The question was at which pressure the density of YB2 (P6/mmm) reached 5.209 g/cm³, within 0.020 g/cm³. I answered it with calculations using MACE-MPA-0 in MACE. Runs were possible at 0, 3, 6 and 12 GPa and at no other settings.

The starting point was 0 GPa, and the run there gave 5.120 g/cm³.

The result so far was too low, and pressure raises the density. That pointed to 3 GPa as the next setting, which gave 5.212 g/cm³.

With that run inside the tolerance, the search was complete after two runs.

Interpolating between the runs, exactly 5.209 g/cm³ would have been reached at about 2.90 GPa.